The question is which of 13 crystals of space group P3m1 has a maximum zone-centre phonon frequency without LO shift of 611.53 cm⁻¹, within 30.00 cm⁻¹. The maximum zone-centre phonon frequency without LO shift is calculated with PBE in VASP 6.6.1, one candidate at a time.

Earlier calculations already give the bulk modulus of every candidate. They are listed below.

| candidate | bulk modulus (GPa) |
|---|---|
| Ba2SrTi3O9 | 102.75 |
| InAlSb2 | 41.96 |
| LiAgCl2 | 24.14 |
| Zn4TeSe2S | 54.17 |
| Al3SbPN | 70.10 |
| Be2Cd2TeS3 | 55.30 |
| Cd2TeSe | 39.26 |
| Hg4Te3Se | 35.25 |
| Al2GaBN4 | 206.70 |
| Ge2SnTeSe2 | 34.23 |
| AlGa2N3 | 178.69 |
| B4AsPN2 | 195.55 |
| InAgSn | 48.80 |

Among crystals of space group P3m1, a higher bulk modulus has mostly gone with a higher maximum zone-centre phonon frequency without LO shift in earlier results. That guided the choice here.

1. Ge2SnTeSe2 comes first. The calculation gives 179.00 cm⁻¹.
2. The value is too low, so a higher bulk modulus is needed. Ba2SrTi3O9, at 102.75 GPa, gives 755.79 cm⁻¹.
3. The last two results give a linear estimate of about 85.61 GPa for the bulk modulus. Among the remaining candidates, Al3SbPN is nearest at 70.10 GPa. It gives 676.75 cm⁻¹.
4. A straight line through the last two results puts the target at a bulk modulus of about 43.16 GPa. Of those left, InAlSb2 comes nearest (41.96 GPa), and it gives 295.97 cm⁻¹.
5. A linear estimate through the last two results puts the bulk modulus at about 65.28 GPa. The nearest remaining crystal, Be2Cd2TeS3 at 55.30 GPa, gives 597.12 cm⁻¹.

This crystal is the one being sought, so the search ends after five runs.